Objective: a density of 6.550 g/cm³ ± 0.006 g/cm³ for Zn3BiP (Pmm2), reached by adjusting the biaxial strain in the (001) plane. Method: WC, run in SIESTA. Runs can only be made at the following settings: 0, +0.8, +1.6 and +2.4 %.

Starting at 0 %, the result is 6.664 g/cm³.

Status: the value is too high. It is known that stretching a crystal usually lowers its density. Setting +1.6 % lies on the side this indicates, and its result is 6.595 g/cm³.

Fitting a straight line to the last two results puts the target near +2.64 %. A run at +2.4 %, the nearest available setting, yields 6.549 g/cm³.

That meets the target of 6.550 g/cm³ within the set tolerance, so no further runs are needed.

The table below lists all runs described above, in the order in which they were made.

| strain (%) | density (g/cm³) |
|---|---|
| 0 | 6.664 |
| 1.6 | 6.595 |
| 2.4 | 6.549 |